The search covers 12 lanthanum-doped crystals. Target: a change in volume per atom of 0.8 %, within 0.2 %. Each run is one PBE calculation in GPAW 26.7.0 for one candidate.

We already know the distance to the site's neighbours of every candidate from earlier calculations. Here they are.

<table>
<tr><th>candidate</th><th>crystal structure</th><th>defect</th><th>mean distance to neighbours (Å)</th></tr>
<tr><td>BaSrZn2Ge2</td><td>P-6m2</td><td>La-doped, cell of 24 atoms</td><td>3.4551</td></tr>
<tr><td>CaF2</td><td>fluorite</td><td>La-doped, cell of 24 atoms</td><td>2.5012</td></tr>
<tr><td>Ba3SrS4</td><td>Pm-3m</td><td>La-doped, cell of 32 atoms</td><td>3.0286</td></tr>
<tr><td>SrGa2</td><td>P6/mmm</td><td>La-doped, cell of 24 atoms</td><td>3.4260</td></tr>
<tr><td>ZrSiC2</td><td>P6_3mc</td><td>La-doped, cell of 32 atoms</td><td>2.3633</td></tr>
<tr><td>SrC2</td><td>I4/mmm</td><td>La-doped, cell of 24 atoms</td><td>2.8540</td></tr>
<tr><td>Ca2Ge</td><td>I4/mmm</td><td>La-doped, +1.5% biaxial strain in the (001) plane, cell of 24 atoms</td><td>3.1252</td></tr>
<tr><td>CaCeZr2O7</td><td>Imma</td><td>La-doped, cell of 44 atoms</td><td>2.4551</td></tr>
<tr><td>Li</td><td>bcc</td><td>La-doped, cell of 54 atoms</td><td>3.2684</td></tr>
<tr><td>MgZnO2</td><td>P3m1</td><td>La-doped, −1% biaxial strain in the (0001) plane, cell of 36 atoms</td><td>2.2677</td></tr>
<tr><td>SrGe2</td><td>CdI2 type</td><td>La-doped, cell of 27 atoms</td><td>3.1633</td></tr>
<tr><td>CeB6</td><td>Pm-3m</td><td>La-doped, cell of 28 atoms</td><td>3.0341</td></tr>
</table>

In lanthanum-doped crystals, distance to the site's neighbours and change in volume per atom mostly move in opposite directions: a larger distance to the site's neighbours goes with a smaller change in volume per atom. Earlier results show this, and we use it here.

The first candidate is La-doped CaCeZr2O7. Its change in volume per atom comes out at 3.5 %.

Above the target. Next candidate: La-doped CeB6, with a larger distance to the site's neighbours of 3.0341 Å. Result: 0.7 %.

So the search ends with this crystal, close enough to 0.8 %.